The task is to find which of 12 crystals of three elements has a mean nearest-neighbour distance of 2.0620 Å, within 0.0300 Å. The mean nearest-neighbour distance is calculated for one candidate at a time with PBE in VASP.

For all candidates, the mean atomic mass is known beforehand:

```json
[
  {"candidate": "NaTl2Bi", "structure": "Heusler", "mean atomic mass (u)": 160.18},
  {"candidate": "Na2NiO2", "structure": "Cmc2_1", "mean atomic mass (u)": 27.33},
  {"candidate": "Nb2Si2C3", "structure": "I4/mmm", "mean atomic mass (u)": 39.72},
  {"candidate": "Hf4MoN5", "structure": "R-3m", "mean atomic mass (u)": 87.99},
  {"candidate": "TiCrH", "structure": "Amm2", "mean atomic mass (u)": 33.62},
  {"candidate": "GeSn3O4", "structure": "P4/mmm", "mean atomic mass (u)": 61.59},
  {"candidate": "AlGa3P4", "structure": "P-43m", "mean atomic mass (u)": 45.01},
  {"candidate": "Mo2GeC", "structure": "P-4m2", "mean atomic mass (u)": 69.14},
  {"candidate": "RbAgF3", "structure": "I4/mcm", "mean atomic mass (u)": 50.07},
  {"candidate": "GaInS2", "structure": "P4/mmm", "mean atomic mass (u)": 62.17},
  {"candidate": "Sc3InN4", "structure": "C2/m", "mean atomic mass (u)": 38.21},
  {"candidate": "Si2GeSn", "structure": "P3m1", "mean atomic mass (u)": 61.88}
]
```

The choice of candidate follows a trend from earlier results for crystals of three elements: where the mean atomic mass is higher, the mean nearest-neighbour distance is mostly larger as well.

The first candidate is Si2GeSn, with a mean nearest-neighbour distance of 2.4521 Å. The result lies above the target. Next is Na2NiO2, whose mean atomic mass of 27.33 u is lower, and the calculation gives 2.0762 Å. The result is close enough to the target, and the search stops at this crystal.